How to find the biaxial strain in the (001) plane that gives Ga4As2PN (I-4) a wanted band gap

Using HSE06@PBE in GPAW, we calculate the band gap of Ga4As2PN (I-4) at several settings of the biaxial strain in the (001) plane, looking for the one that gives 1.06 eV within 0.02 eV. The structures used here were relaxed beforehand with PBEsol, another method. Runs are available at -1, 0, +1 and +2 % and at no other settings.

A first calculation at -1 % yields 1.30 eV. The value from the first run, made at the end of the range, is too high. The remaining settings all lie on one side, so 0 % comes next. It yields 1.18 eV. Drawing a straight line through the last two results, we expect the target near +1.0 %. We run at +1 %, the closest setting we can use, and get 1.07 eV. That is within the tolerance, and no further runs are needed.